Which of 13 crystals of four elements has a minimum direct gap of 1.28 eV, within 0.20 eV? The minimum direct gap is calculated with HSE06 in VASP 6.6.1, one candidate at a time. Structures used here come from an earlier relaxation with PBEsol. The mean atomic mass of each candidate is already known and is listed below.

```
candidate,structure,mean atomic mass (u)
K4TaInCl12,R-3m,49
ScTaGe2O6,Pmm2,47
GaIn2AsP2,Imm2,73
TiGeSn2O8,P-1,40
YSc2Ga3N6,Cm,39
NaCuHgTe2,P-4m2,108
AlInBAs3,Imm2,63
Y2ZrPbO6,R32,57
Ga2InSb2As,P3m1,95
LiScAs2O7,C2,29
TaNb2VO10,Pm,41
AlGaBN3,P3m1,25
AlGaInN3,P3m1,42
```

The choice is guided by earlier results for crystals of four elements: those with a higher mean atomic mass mostly have a smaller minimum direct gap.

YSc2Ga3N6 is the first candidate. Its minimum direct gap is 2.26 eV.

Too high. Next comes Y2ZrPbO6, whose mean atomic mass is higher at 57 u, and it gives 3.00 eV.

With Y2ZrPbO6, the result moved away from the target, against expectation from mean atomic mass. Other factors play a part, and the search goes on. Since the result is too high, Ga2InSb2As is chosen for its higher mean atomic mass (95 u). It gives 0.62 eV.

GaIn2AsP2 follows, as its mean atomic mass of 73 u is lower and the last result was too low. The result is 1.27 eV.

With the target of 1.28 eV met within the tolerance, this crystal is the one that was looked for.